The task: find the pressure at which the lattice parameter a of GaN (wurtzite) comes to 3.1638 Å, within 0.0030 Å. The runs use PBEsol in VASP 6.6.1. Only a limited set of settings is available. It consists of 0, 3, 6, 9 and 12 GPa.

At 0 GPa, the first run gives 3.1814 Å.

Our value is too high. Because pressure usually shortens the lattice parameters, the search moves toward 6 GPa. That run gives 3.1498 Å.

By a straight line through the last two points, the target lies at about 3.3 GPa. The run at 3 GPa, the nearest setting, gives 3.1651 Å.

It meets the tolerance. In total the search took three runs.

For reference, every run is listed below in sequence.

| pressure (GPa) | a (Å) |
|---|---|
| 0 | 3.1814 |
| 6 | 3.1498 |
| 3 | 3.1651 |